Screening crystals of three elements for a target value of effective electron mass

The task is to find one of 15 crystals of three elements whose effective electron mass is 0.490 mₑ, within 0.020 mₑ. The effective electron mass is obtained from calculations with PBE+D3(BJ) in Quantum ESPRESSO, made for a single candidate at a time. It should be said that the structures were not relaxed in these calculations but had been relaxed beforehand with PBEsol.

Earlier calculations provide the band gap for every candidate, as collected below.

```
candidate  structure  band gap (eV)
Al5GaN6         P31m           3.77
Mg3Se2S         Imm2           2.75
Be4TeSe3       P-43m           2.00
NaLi2F3         Immm           7.66
Mg3Zn2O5      I4/mmm           2.16
Li3Cl2F       I4/mmm           6.23
MgHgS2          P3m1           0.79
AlIn3O6           R3           1.83
Si3GeO8         P2/m           3.92
K4HI3         P4/mmm           3.28
CuAg3S2         Ibam           0.77
SiPbS4           I-4           0.85
Al2GaP3         P3m1           1.57
Be4Te3Se       P-43m           1.89
Al2InP3         P3m1           1.30
```

Previous calculations on crystals of three elements indicate that the effective electron mass is mostly larger where the band gap is larger. This relation, limited to crystals of three elements, is used to choose the next candidate.

A first calculation, for Al2GaP3, gives 0.345 mₑ. Since the result falls short of the target, we turn to a larger band gap and take K4HI3, with 3.28 eV, which gives 0.385 mₑ. Being too low, this points towards a larger band gap. The candidate Si3GeO8, with a band gap of 3.92 eV, gives 0.465 mₑ. As the last result is too low, we move to Li3Cl2F, whose band gap is larger at 6.23 eV, and obtain 0.561 mₑ. Taken together, the results so far and the rule that guided the search place the wanted crystal at a band gap between 3.92 eV and 6.23 eV. None of the candidates not yet computed falls within that interval, so the search ends here without a match. The closest result was that of Si3GeO8, at 0.465 mₑ.